The goal is to find the biaxial strain in the (001) plane at which the strain normal to the plane for InNi2Sn (Heusler) comes to -1.20 %, within 0.30 %. I ran PBE calculations in VASP at several settings. Only -2, -1, +1 and +2 % are available as settings for the runs, so intermediate values can't be checked directly.

First run: +2 %, giving -2.53 %. The value so far is too low. Since a crystal that is stretched in a plane usually gets thinner across it, the next setting to try is -1 %, which gave 1.38 %. From the last two runs, a linear estimate gives about +1.0 %. The next run is at +1 %, the closest setting available, and it gives -1.26 %. That's within the tolerance, so the search is done.